The task was to find which of 15 crystals that contain platinum has a Debye temperature of 281.08 K, within 9.00 K. The Debye temperature was calculated for one candidate at a time with MACE-MPA-0 in MACE 0.3.16.

Known values of the mean atomic mass for the candidates are tabulated below.

\begin{tabular}{lrr}
\hline
candidate & structure & mean atomic mass (u) \\
\hline
Fe3Pt5 & Pm & 142.87 \\
Ni2PtRuSi2Ge2 & P1 & 76.87 \\
CoPtSn4 & P4/mmm & 121.48 \\
FeCo3Pt4 & P-4m2 & 126.62 \\
Co2NiPtSi8 & C2/m & 49.69 \\
Al8CoNiCu4Pt2 & Fmm2 & 61.11 \\
Ni3Pt5Si8Ge8 & I4/mmm & 81.55 \\
Al4CoPtRh2 & Cmmm & 70.97 \\
SrPtTeO6 & P312 & 56.25 \\
Ga2Pt & antifluorite & 111.51 \\
Fe2Ni2PdPt3 & Pmmm & 115.09 \\
AlAgPt2W12 & P2/m & 170.69 \\
PtSb & NiAs type & 158.42 \\
FeNiPdPt & P4/mmm & 104.01 \\
Al8Co4Ni2PtRh & I4/mmm & 54.19 \\
\hline
\end{tabular}

The candidates were ordered using a trend found in earlier results for crystals that contain platinum: those with a higher mean atomic mass mostly had a lower Debye temperature.

1. A first calculation for Ni2PtRuSi2Ge2 returned 350.84 K.
2. Too high. The next candidate, FeNiPdPt, had a higher mean atomic mass (104.01 u) and gave 369.50 K.
3. The rule of thumb failed for FeNiPdPt, whose result moved further from the target. The mean atomic mass was clearly not the only influence, and the search proceeded. With the result too high, the search moved to a higher mean atomic mass: Fe3Pt5 (142.87 u), which gave 286.79 K.

This crystal matched the requirement, and the search ended after three runs.